Which of the crystals of three elements has the wanted band gap?

Among 12 crystals of three elements, we look for one with a band gap of 0.524 eV, within 0.100 eV. The band gap is calculated with HSE06@PBE using GPAW, for one candidate after another. Before these calculations, the structures had been relaxed with another method, PBE. The table below gives the known mean atomic mass of each candidate.

| candidate | structure | mean atomic mass (u) |
|---|---|---|
| LiBiSe2 | P4mm | 93 |
| TaBiO4 | Cmmm | 76 |
| SrSnS3 | Pnma | 61 |
| MgRh2O4 | spinel | 42 |
| ZnCdSe2 | Pmn2_1 | 84 |
| CaPbS2 | P4/mmm | 78 |
| Nb3O7F | Cmmm | 37 |
| CsClO3 | R3m | 43 |
| Ba2ZrS4 | I4/mmm | 71 |
| Li3SI | R3 | 36 |
| RbBiS2 | R-3m | 90 |
| Sr2SI2 | Ibam | 92 |

The choice is guided by earlier results for crystals of three elements. In these, a higher mean atomic mass mostly comes with a smaller band gap. First we calculate TaBiO4 and obtain 3.076 eV. This is too high, so a crystal with a higher mean atomic mass comes next: LiBiSe2, with 93 u. It gives 0.526 eV. This matches the target within the tolerance, so this crystal is the one we were looking for.